Among 12 crystals of space group P4/nmm, one with a maximum zone-centre phonon frequency without LO shift of 289 cm⁻¹, within 10 cm⁻¹, is sought. Calculations use MACE-MPA-0 in MACE 0.3.16, one candidate per run. The volume per atom of each candidate is known from earlier calculations and is listed below.

```
candidate  volume per atom (Å³)
ThP2                      21.58
NbWC                      13.28
CrSbN                     15.74
LaFeSi                    19.54
ZrPtSiP                   16.27
NbAu                      18.27
TaSiSb                    18.29
TaSiAs                    16.20
CsCuCl2                   28.75
HfPtSiP                   16.17
TiPtSiP                   14.96
TiVN                      11.01
```

Earlier results for crystals of space group P4/nmm mostly pair a larger volume per atom with a lower maximum zone-centre phonon frequency without LO shift. The next candidate is chosen on that basis.

First run: TaSiSb, giving 316 cm⁻¹.

The value is too high. LaFeSi, whose volume per atom is larger at 19.54 Å³, gives 342 cm⁻¹.

The result for LaFeSi moved away from the target, against the rule of thumb. Volume per atom is not the only factor. To bring the value down, ThP2 (volume per atom 21.58 Å³, so larger) is tried: 286 cm⁻¹.

This is close enough to 289 cm⁻¹. The crystal sought has been found after three runs.